### Search among films that contain nitrogen for a crystal with the wanted minimum direct gap

The question is which of 12 films that contain nitrogen has a minimum direct gap of 1.68 eV, to within 0.10 eV. The minimum direct gap is calculated for one candidate at a time with r2SCAN in the unnamed code.

Values of mean nearest-neighbour distance already calculated for the candidates:

| candidate | crystal structure | film | mean nearest-neighbour distance (Å) |
|---|---|---|---|
| LiGe2N3(110) | Cmc2_1 | 4.8 Å | 1.8179 |
| ScAlN2(110) | P4/mmm | 12.9 Å | 2.0879 |
| CdSiN2(010) | Pna2_1 | 13.3 Å | 1.8446 |
| YSc2N3(001) | Cmcm | 9.3 Å | 2.1999 |
| ZnCN2(110) | I-42d | 9.3 Å | 1.3937 |
| Mg2TaN3(010) | C2/m | 9.2 Å | 2.0421 |
| Sr10N5Cl2F3(001) | – | 13 Å, Cl at the surface | 2.5722 |
| Ga2PN(11-20) | P3m1 | 7.0 Å | 1.9961 |
| CdCN2(11-20) | R-3m | 8.8 Å | 1.4880 |
| HfNF(110) | half-Heusler | 16.3 Å | 2.1612 |
| GaAgBrN(11-20) | R3m | 10.0 Å | 2.1003 |
| Sc2InN3(10-10) | P-3m1 | 11.2 Å | 2.1257 |

Earlier results for films that contain nitrogen show that those with a larger mean nearest-neighbour distance mostly have a smaller minimum direct gap, which guides the choice here.

We begin with LiGe2N3(110). Its minimum direct gap is calculated as 2.57 eV.

That is too high, so a crystal with a larger mean nearest-neighbour distance is next: ScAlN2(110), whose mean nearest-neighbour distance is 2.0879 Å. It gives 1.62 eV.

That is the one. Two runs in all.